The strain along [010] under uniaxial stress at which AlGaIn2S5O (Cm) attains a band gap of 0.41 eV, within 0.01 eV, is sought through calculations with optB88-vdW in SIESTA. Structural relaxation preceded the calculations and was done with r2SCAN. The computed data cover only the settings -3.6, -2.4, -1.2 and 0 %.

Run one, at 0 %, gives 0.49 eV. With the first run at the end of the range already too high, the remaining candidates lie on one side. Of these, -2.4 % comes next and gives 0.47 eV.

The last step went the right way but not far enough, so -3.6 % is next, giving 0.41 eV. This is within the tolerance of the target, and the search ends.